**Picking a crystal by its density among crystals of space group P4/mmm**

So we have 11 crystals of space group P4/mmm to pick from. Target density: 10.72 g/cm³, tolerance 0.30 g/cm³. Calculations are SG4 in VASP, one crystal at a time. For each candidate we already know the mean atomic mass. Here it is:

| candidate | mean atomic mass (u) |
|---|---|
| Ca2Ni2O5 | 31 |
| Al2PtRu | 88 |
| AlCuPd2 | 76 |
| AlPt | 111 |
| Al2RhRu | 64 |
| In2SeS | 85 |
| NbCo2Rh | 78 |
| Al2CoRu | 53 |
| AlInPt6 | 164 |
| SnPbTe2 | 145 |
| Ti3Ru2Mo | 74 |

Here is a useful trend. Among crystals of space group P4/mmm, when the mean atomic mass is higher, the density is mostly higher too. Earlier results show this. We follow it.

For Al2CoRu, the density is 7.22 g/cm³. That's our starting point. The value is too low, so we move to a higher mean atomic mass. We take Al2PtRu (88 u) and get 10.76 g/cm³. This crystal fits. The search ends here.